### The share of Zn replaced by Pb at which ZnTe (zinc blende) attains a given volume per atom

The question is at which share of Zn replaced by Pb the volume per atom of ZnTe (zinc blende) reaches 28.50 Å³, within 1.00 Å³. Calculations with HSE06 in VASP 6.6.1 answer it. No settings other than 0, 25, 50, 75 and 100 % were accessible to the calculations.

The search starts at 50 %, which gives 37.45 Å³.

The value is too high, but one run cannot show the direction. A second run at 25 % gives 33.38 Å³.

The target lies further on, and the run at 0 % yields 28.97 Å³.

This lies within the tolerance, and the search ends after three runs.

The following table gives all runs in the order of their execution.

| share replaced (%) | volume per atom (Å³) |
|---|---|
| 50 | 37.45 |
| 25 | 33.38 |
| 0 | 28.97 |